The question is simple to state: what share of Sb replaced by Ge gives Al3InSb4 (P-43m) a lattice parameter a of 6.24 Å, to within 0.01 Å? Calculations with PET-OMAD-S in UPET provide the answer. I can only run the calculation at the following settings: 0, 6.25, 12.5 and 25 %.

I begin at 6.25 %, which gives 6.22 Å.

The value is too low. With only one run I cannot tell in which direction to move, so I try 0 % next and obtain 6.24 Å.

The result is close enough to the target, so I end the search after two runs.